# Dependence of the lattice parameter a of SrTa2Bi2O9 (I4/mmm) on pressure

The search determines the pressure at which the lattice parameter a of SrTa2Bi2O9 (I4/mmm) reaches 3.932 Å to within 0.001 Å, using PET-OMat-S calculations in UPET. The computed data cover only the settings 0, 2, 4 and 6 GPa.

At 6 GPa the result is 3.902 Å. The value so far is too low. Since pressure usually shortens the lattice parameters, the next run uses 4 GPa, which gives 3.911 Å. A linear estimate places the target at about -0.7 GPa. The run at the nearest setting, 0 GPa, yields 3.932 Å. This meets the target within the tolerance and concludes the search.